We search 13 crystals of three elements for a mean nearest-neighbour distance of 2.6462 Å. The tolerance is 0.0400 Å. Candidates are calculated one after the other with PET-OMat-S in UPET.

The known mean atomic masses of the candidates are as follows.

| candidate | mean atomic mass (u) |
|---|---|
| Ag2CO3 (P-1) | 45.96 |
| CsW2O6 (Fd-3m) | 66.29 |
| CsTlBr3 (Fm-3m) | 115.40 |
| CdAuSn8 (C222) | 125.91 |
| LiCdPt6 (P4/mmm) | 161.23 |
| CrRuO3 (R3c) | 40.21 |
| LiFe6Ge4 (R-3m) | 57.50 |
| TaW2Ge6 (C222) | 109.38 |
| Sc3Ga2N5 (Immm) | 34.43 |
| TaSiAs (P4/nmm) | 94.65 |
| VNi4Mo (Pmmm) | 63.61 |
| ZrCrN2 (P4/mmm) | 42.81 |
| Pb2TeSe (R-3m) | 155.24 |

In earlier results for crystals of three elements, a larger mean nearest-neighbour distance mostly comes with a higher mean atomic mass. Candidates are chosen with this in mind. A first calculation, for LiFe6Ge4, gives 2.4644 Å. Below the target, the search moves to a higher mean atomic mass and takes CsW2O6 (66.29 u). This gives 2.1146 Å. The value for CsW2O6 moved away from the target. Thus mean atomic mass is not the only factor. We go on. Since the value is too low, we try CsTlBr3. Its mean atomic mass of 115.40 u is higher. The result is 3.1147 Å. A straight line through the last two results puts the target at a mean atomic mass of about 92.39 u. Of the remaining candidates, TaSiAs comes nearest, at 94.65 u. It gives 2.6208 Å. The tolerance is met. The search is complete after four runs.